### Finding the biaxial strain in the (001) plane at which YSc2AlN4 (I-4m2) reaches a target density

This section seeks the biaxial strain in the (001) plane that brings the density of YSc2AlN4 (I-4m2) to 4.70 g/cm³, within 0.01 g/cm³. The calculations are done with PET-OMat-S in UPET. Only the settings -1.5, -0.75, 0, +0.75 and +1.5 % were available for the runs.

The first run, at 0 %, gives 4.60 g/cm³. It is known that stretching a crystal usually lowers its density. With the present value too low, the next run therefore uses −0.75 %, which yields 4.65 g/cm³. The last two runs, joined by a straight line, place the target at about −1.50 %. At −1.5 %, the nearest setting to that, the result is 4.70 g/cm³. Here the tolerance is met, and the search stops after three runs in total.